**Search among crystals that contain sodium for a target maximum zone-centre phonon frequency without LO shift**

PET-MAD-S 1.6+D3(BJ) calculations in UPET are run one candidate at a time to find which of 16 crystals that contain sodium has a maximum zone-centre phonon frequency without LO shift of 294.23 cm⁻¹, within 30.00 cm⁻¹.

The table lists the mean atomic mass of each candidate, which is already known.

| candidate | structure | mean atomic mass (u) |
|---|---|---|
| CsNa2CuS2 | P4mm | 51 |
| Na2ZrMoO6 | R3 | 33 |
| CsNa2CuSe2 | P4mm | 67 |
| NaGaTeS | R3m | 63 |
| NaBiF4 | R-3m | 51 |
| NaBrF | I4/mmm | 41 |
| K5NaS3 | P-62m | 35 |
| NaLiHfMoO6 | R3 | 40 |
| Na4SrSe2F2 | P4/mmm | 42 |
| Na4SrTe2F2 | P4/mmm | 53 |
| CsNa2ScF6 | I4/m | 34 |
| NaPF4 | R-3m | 22 |
| NaLi3H8N4 | C2 | 7 |
| NaTaO3 | R-3 | 50 |
| NaYF4 | R-3m | 31 |
| Na2TaNbS6 | Fm-3m | 51 |

For crystals that contain sodium, earlier results indicate that the maximum zone-centre phonon frequency without LO shift is mostly lower where the mean atomic mass is higher, which informs the choice of candidate.

First, NaBrF is calculated, giving 363.32 cm⁻¹.

Na4SrSe2F2 follows, as its mean atomic mass of 42 u is higher and the last result was too high. The result is 287.81 cm⁻¹.

The search is complete, since this crystal's result is within the tolerance.